Runs with PBEsol in VASP are used to find the biaxial strain in the (001) plane at which the volume per atom of Ba2TaAlO6 (P4/mmm) equals 12.637 Å³ within 0.030 Å³. Calculations are available only at the following settings: -2, -1, 0, +1 and +2 %.

A first calculation at -1 % yields 12.695 Å³. So far the result is too high. It is known that stretching a crystal usually gives it more volume. The search therefore continues with -2 % and obtains 12.567 Å³. No setting meets the tolerance. The target of 12.637 Å³ lies between the results for the neighbouring settings -2 % and -1 %, but neither is close enough. The nearer one is -1 %, with 12.695 Å³. A straight line between the two results reaches the target at about -1.5 %.